Which of these 11 crystals of two elements reaches a transverse speed of sound of 1.7 km/s, within 0.1 km/s? We find out by running LDA in CP2K on one candidate after another. Earlier calculations give us the mean nearest-neighbour distance of every candidate, listed below.

```
candidate            mean nearest-neighbour distance (Å)
SiGe (P3m1)                                         2.36
CaGe2 (P6_3mc)                                      2.65
ZrSe2 (P2_1/c)                                      2.63
NiSe (rock salt)                                    2.43
YSb (rock salt)                                     3.03
La3Pb (Cu3Au type)                                  3.52
Si7Ge (P-43m)                                       2.34
La3Sn (Cu3Au type)                                  3.50
CdS (zinc blende)                                   2.51
K2Te (antifluorite)                                 3.45
VSi2 (P6_222)                                       2.45
```

Among crystals of two elements, a larger mean nearest-neighbour distance mostly goes with a lower transverse speed of sound, according to earlier results. That helps us pick the next candidate.

First up is La3Sn, with a transverse speed of sound of 1.9 km/s. Since the result is above the target, we pick La3Pb, with a larger mean nearest-neighbour distance of 3.52 Å. Result: 1.7 km/s. This is the crystal we were looking for, found after two runs.